The task is to find the shear strain between [1-100] and [11-20] at which LaCuAg (P-6m2) has a mean nearest-neighbour distance of 2.825 Å, within 0.001 Å. I use PBE in SIESTA for the calculations. You can choose among 0, +0.75, +1.5 and +2.25 %, since these are the settings at which runs can be done.

At 0 %, the first result is 2.843 Å. My first run already used a setting at one end of the range, and its value came out too high. That leaves only settings on one side, so I try +0.75 % next. It gives 2.837 Å. I fit a straight line to the last two runs and read off about +2.25 %. The run at +2.25 %, the nearest available setting, gives 2.825 Å. At +2.25 % I get 2.825 Å, which meets the target of 2.825 Å. The search took three runs.